Calculations with PBEsol in VASP serve to establish the biaxial strain in the (001) plane at which PdTe (rock salt) attains a Fermi velocity of 9.33 ×10⁵ m/s, within 0.01 ×10⁵ m/s. The available runs are restricted to the settings 0, +0.5, +1 and +1.5 %.

The initial run is made at +0.5 % and gives 9.46 ×10⁵ m/s. As the value is too high and its dependence on the setting is not yet known, the next run is placed at 0 %. It gives 9.52 ×10⁵ m/s. From the last two runs, a linear estimate puts the target at approximately +1.58 %. The next run is therefore at +1.5 %, the nearest setting available, and gives 9.33 ×10⁵ m/s. With this result the target of 9.33 ×10⁵ m/s is met within the tolerance, and the search ends.

Listed in chronological order, the runs were as follows.

```
strain (%)  mean Fermi velocity (×10⁵ m/s)
0.5                                   9.46
0                                     9.52
1.5                                   9.33
```